**The pressure that gives InGeSbTe4 (I-4m2) a chosen mean nearest-neighbour distance**

At which pressure does the mean nearest-neighbour distance of InGeSbTe4 (I-4m2) reach 2.921 Å? A deviation of 0.008 Å is allowed. The runs use MACE-MPA-0 in MACE. The settings at which a calculation may be performed are restricted to 0, 2, 4, 6 and 8 GPa.

At 0 GPa, the first run yields 2.987 Å. So far the result was too high. It is known that pressure usually brings the atoms closer together. That pointed to 4 GPa as the next setting. The run gave 2.904 Å.

The results at 0 GPa and 4 GPa bracket the target. A run at 2 GPa lies in between. It gives 2.943 Å. The search ends without a match. 2 GPa and 4 GPa are neighbouring settings. Their results bracket 2.921 Å. Both miss the tolerance. 4 GPa comes closest, with 2.904 Å. Linear interpolation puts the target at about 3.1 GPa.